**Finding the wanted effective electron mass among crystals of four elements**

Using LDA in VASP 6.6.1, we calculate the effective electron mass of 8 crystals of four elements one at a time until one lies within 0.03 mₑ of 0.48 mₑ.

Earlier calculations give the minimum direct gap for every candidate. These values are collected in the following table.

| candidate | minimum direct gap (eV) |
|---|---|
| HfAl2PbO6 (R32) | 3.09 |
| KLaTi2O6 (P4/mmm) | 1.99 |
| NaLaSn2O6 (Fm-3m) | 1.94 |
| Ga4TeSe2S (P3m1) | 0.53 |
| AlIn2AsP2 (Imm2) | 1.03 |
| YSc3In2N6 (C2/m) | 0.56 |
| Li2TaNbO6 (C2) | 3.67 |
| MgZnSn2O6 (R3) | 2.19 |

Earlier results for crystals of four elements show that those with a larger minimum direct gap mostly have a larger effective electron mass. This guides the choice of the next candidate.

The first candidate is NaLaSn2O6. Its effective electron mass comes out as 0.24 mₑ. The result falls short of the target. We pick a crystal with a larger minimum direct gap, HfAl2PbO6 at 3.09 eV, and obtain 0.89 mₑ. Drawing a straight line through the last two results gives a minimum direct gap of about 2.36 eV for the target. Next, then, is MgZnSn2O6 (2.19 eV), with 0.25 mₑ. This search ends after three runs with no match for the target of 0.48 mₑ. By the search rule, the minimum direct gap of the wanted crystal should lie between 2.19 eV and 3.09 eV. No candidate left on the list has a minimum direct gap there. The best result so far was that of MgZnSn2O6, at 0.25 mₑ.